Searching crystals that contain antimony for a given transverse speed of sound

This section looks for one among 9 crystals that contain antimony with a transverse speed of sound of 1.8 km/s, within 0.1 km/s. Candidates are calculated one at a time with PET-OMat-S in UPET. The table below lists the mean nearest-neighbour distance of each candidate. These values come from earlier calculations.

| candidate | structure | mean nearest-neighbour distance (Å) |
|---|---|---|
| FeRuSb4 | P2/m | 2.5830 |
| Al2Ga2SbAsP2 | C2 | 2.4373 |
| MnSb4 | C2/m | 2.6031 |
| Ga5Sb4As | Cm | 2.6144 |
| ZrRuSb | P31m | 2.7106 |
| Pt7Sb | Fm-3m | 2.8425 |
| AlGaInSb3 | Imm2 | 2.7329 |
| Ba2TaSbO6 | P4/mmm | 2.2499 |
| ZnSiSbAs | Pc | 2.4724 |

Earlier results for crystals that contain antimony show that those with a larger mean nearest-neighbour distance mostly have a lower transverse speed of sound. This guides the choice.

The first candidate is ZnSiSbAs. Its transverse speed of sound comes out as 2.6 km/s. Since this is too high, ZrRuSb is chosen next. Its mean nearest-neighbour distance, 2.7106 Å, is larger. It gives 2.5 km/s. The result is too high. The next candidate is Pt7Sb, with a larger mean nearest-neighbour distance of 2.8425 Å. It gives 1.3 km/s. A linear estimate from the last two results places the target near a mean nearest-neighbour distance of 2.7875 Å. The closest remaining candidate is AlGaInSb3 (2.7329 Å). It gives 2.2 km/s. No crystal met the target. The search rule and the computed values together suggest a mean nearest-neighbour distance of 2.7329 Å to 2.8425 Å. Every untried candidate lies outside this range. In total, four runs were made. The closest result was 2.2 km/s, obtained for AlGaInSb3.